### Tuning the density of WP2 (C2/m) by strain along [100] under uniaxial stress

Which strain along [100] under uniaxial stress gives WP2 (C2/m) a density of 9.473 g/cm³, within 0.008 g/cm³? Runs with PBEsol in VASP settle it. Runs are possible only at the following settings: -2.25, -1.5, -0.75 and 0 %.

At 0 % the result is 9.420 g/cm³. So far the result is too low. Because stretching a crystal usually lowers its density, the search moves to −0.75 %, which gives 9.458 g/cm³. The last step moved toward the target but fell short. A run further on, at −1.5 %, gives 9.498 g/cm³. The search ends without a match. The target of 9.473 g/cm³ falls between the results for −1.5 % and −0.75 %, which are adjacent settings, and both miss the tolerance. −0.75 % comes closest at 9.458 g/cm³. Linear interpolation puts the target near −1.03 %.

All runs described above are collected here in the order of execution.

```
strain (%)  density (g/cm³)
0                     9.420
−0.75                 9.458
−1.5                  9.498
```